**Screening crystals that contain phosphorus for a target maximum zone-centre phonon frequency without LO shift**

To find a maximum zone-centre phonon frequency without LO shift of 299 cm⁻¹, within 10 cm⁻¹, among 13 crystals that contain phosphorus, we calculate the maximum zone-centre phonon frequency without LO shift of single candidates in turn, with PET-OMat-S in UPET. The bulk modulus of each candidate is known from earlier calculations and is listed below.

| candidate | structure | bulk modulus (GPa) |
|---|---|---|
| Ga4InSb4P | R3m | 45 |
| AlGa6As4P3 | R3m | 66 |
| Al3Ga2InP6 | P3m1 | 74 |
| ZnSiAsP | Cc | 76 |
| Li2MnCoP2 | P-4m2 | 72 |
| Al4SbAs2P | R3m | 63 |
| Al2GaPN2 | P2_1 | 135 |
| In7AsP6 | R3m | 57 |
| CaMnCoP2 | I-4m2 | 74 |
| CeFeRuP2 | I-4m2 | 124 |
| In2AsP | Pm | 53 |
| Li2TaPO6 | R3 | 173 |
| Al6SbP5 | P3m1 | 73 |

For crystals that contain phosphorus, earlier results suggest that bulk modulus and maximum zone-centre phonon frequency without LO shift mostly rise together. A candidate with a higher bulk modulus is therefore likely to have a higher maximum zone-centre phonon frequency without LO shift, and we choose accordingly.

1. Starting with ZnSiAsP, we obtain 461 cm⁻¹.
2. The value lies above the target. Moving to a lower bulk modulus, we calculate Ga4InSb4P, whose bulk modulus is 45 GPa, and get 297 cm⁻¹.

The search is finished, since this crystal comes close enough to 299 cm⁻¹. It took two runs.